Which of 15 sheets that contain hafnium has an ionisation energy of 7.11 eV, within 0.05 eV? To find out, the ionisation energy is calculated for one candidate at a time with HSEsol in VASP. It should be kept in mind that the geometries come from a prior relaxation with PBEsol.

The table below lists, for each candidate, the band gap obtained in earlier calculations.

```
candidate      band gap (eV)
ZrHf4SnS12             1.511
ZrHfTiSnS8             1.449
HfS3                   1.848
ZrHfSnS6               1.819
Zr2Hf2TeSe3S4          0.619
Hf2Se3S                1.176
HfSe2                  1.117
ZrHfSnSe6              0.703
HfTeS                  0.802
ZrHfSe2S2              1.078
Hf2TiSnS8              1.402
Hf4PtSnS12             2.101
Hf2TiS6                1.295
Hf4TiSnS12             1.258
HfSn3Se8               0.913
```

Among sheets that contain hafnium, a larger band gap has mostly gone together with a higher ionisation energy in earlier results, and the search uses this to decide which candidate to try.

For the first candidate, Zr2Hf2TeSe3S4, the ionisation energy is found to be 5.78 eV. Being below the target, the result points toward a larger band gap, so we calculate ZrHfSnS6 (1.819 eV) and find 7.13 eV. This is within the tolerance around the target of 7.11 eV, so the crystal sought has been found.